To find out which biaxial strain in the (001) plane brought the volume per atom of HfMoCN (Pm) to 12.114 Å³ (within 0.010 Å³), I did a series of calculations in UPET 0.3.1 with PET-OMat-S. I was limited to runs at 0, +0.5, +1 and +1.5 %, so no intermediate settings were tried.

My first run was at 0 %. It gave 11.919 Å³.

The result so far was too low, and stretching a crystal usually gives it more volume. That pointed to +0.5 % as the next setting, which gave 11.997 Å³.

The last step had gone the right way but not far enough, so the next run was at +1 %, further on. It gave 12.069 Å³.

A linear estimate from the previous two points gave about +1.31 %. I ran the nearest available setting, +1.5 %, which gave 12.142 Å³.

The target of 12.114 Å³ could not be reached with the available settings. It sat between the results for the adjacent settings +1 % and +1.5 %, neither of which was within the tolerance. +1.5 % was the closer one, at 12.142 Å³, and linear interpolation suggested about +1.31 %.